## Selecting a crystal from crystals that contain zirconium by its formation energy

In this protocol the formation energy of 10 crystals that contain zirconium is calculated one crystal after the other with r2SCAN in the unnamed plane-wave code until one of them reaches −1.6950 eV/atom within 0.0800 eV/atom.

The table below gives, for each candidate, the volume per atom obtained in earlier calculations.

\begin{tabular}{lr}
\hline
candidate & volume per atom (Å³) \\
\hline
Ba3ZrTi2O9 (P-3m1) & 13.402 \\
Zr3Al3PdIr2 (P-62m) & 17.402 \\
LiMg14Zr (Amm2) & 22.345 \\
Zr2S3O (Pmc2\_1) & 16.038 \\
Zr3HfNb2N6 (P3m1) & 11.526 \\
ZrTiGe (I4/mmm) & 18.299 \\
ZrTi2NbSi8 (Amm2) & 14.972 \\
ZrSiGe2O8 (Pmmm) & 9.946 \\
Zr3C2N (I4/mmm) & 12.737 \\
ZrTi3Re8 (P3m1) & 16.444 \\
\hline
\end{tabular}

Since earlier results for crystals that contain zirconium show a higher formation energy mostly accompanying a larger volume per atom, this relation serves as a guide in the search. For ZrTi2NbSi8, with which the search opens, the result is −0.5339 eV/atom. To bring the value down toward the target, a crystal with a smaller volume per atom is chosen next: Zr3HfNb2N6, at 11.526 Å³, which gives −1.6547 eV/atom. Since the value falls inside the tolerance, the search ends here with this crystal as the one sought.